This entry follows a search among 12 crystals with the zinc-blende structure for a band gap of 1.485 eV, to within 0.060 eV. Each candidate was calculated in turn with WC in FLEUR MaX-R8.1. Be aware that the structures were not relaxed with the same method. The relaxation was done earlier with PBE.

The table below gives the mean atomic mass of each candidate, which is known beforehand.

| candidate | mean atomic mass (u) |
|---|---|
| ZnSe | 72.2 |
| SnC | 65.4 |
| RbF | 52.2 |
| LuS | 103.5 |
| GeSn | 95.7 |
| InAs | 94.9 |
| GaN | 41.9 |
| SiGe | 50.4 |
| GaAs | 72.3 |
| AlP | 29.0 |
| ZnO | 40.7 |
| CdSe | 95.7 |

Among crystals with the zinc-blende structure, a higher mean atomic mass has mostly gone with a smaller band gap in earlier results, and the search uses this. The first candidate is ZnO, whose band gap comes out at 0.535 eV. That is too low, so a crystal with a lower mean atomic mass comes next: AlP, with a mean atomic mass of 29.0 u. It gives 1.493 eV. That settles it. This crystal is the one looked for, after two runs in total.